Search among crystals of space group P6_3/mmc for a prescribed maximum zone-centre phonon frequency without LO shift

Calculations with PBEsol in VASP were performed for one candidate at a time, to identify which of 13 crystals of space group P6_3/mmc has a maximum zone-centre phonon frequency without LO shift of 347.26 cm⁻¹ within 30.00 cm⁻¹. For each candidate, the mean nearest-neighbour distance is available from earlier calculations and is given in the following table.

| candidate | mean nearest-neighbour distance (Å) |
|---|---|
| Li2Sn | 2.76 |
| ScAgO2 | 2.06 |
| BaS | 3.06 |
| HfRe2 | 2.72 |
| RbCdBr3 | 2.96 |
| HfW3C2 | 2.27 |
| CsCdBr3 | 2.98 |
| K3Mo2BrO7 | 2.13 |
| KLiO2 | 2.04 |
| LiAlC | 2.18 |
| CsMgCl3 | 2.71 |
| SrHCl | 2.60 |
| Ti3GeC2 | 2.20 |

For crystals of space group P6_3/mmc, earlier results indicate that the maximum zone-centre phonon frequency without LO shift tends to be lower when the mean nearest-neighbour distance is larger. This was used to select the next candidate. First, CsMgCl3 was calculated. The result is 381.64 cm⁻¹. The result is too high. The next candidate, Li2Sn, has a larger mean nearest-neighbour distance (2.76 Å) and gives 362.10 cm⁻¹. This crystal is the one sought, and the search ends after two runs.